# Determination of the strain along [001] under uniaxial stress at which Ba2TaBiO6 (Fm-3m) attains a given uniaxial stress

The uniaxial stress of Ba2TaBiO6 (Fm-3m) is to be brought to -4.6 GPa, with a tolerance of 0.4 GPa, by varying the strain along [001] under uniaxial stress. All values are obtained from PBE calculations in Quantum ESPRESSO 7.5. The settings at which a calculation may be performed are restricted to -2, -1, +1 and +2 %.

At +2 %, the calculation yields 4.0 GPa. The next setting is fixed by the observation that more stretching needs more tensile stress. As the present value is too high, the run is made at -1 %. It gives -2.3 GPa. A straight line through the last two runs reaches the target at about -2.1 %. The nearest available setting is -2 %, which gives -4.9 GPa. The result agrees with the target within the tolerance, so the search is stopped after three runs.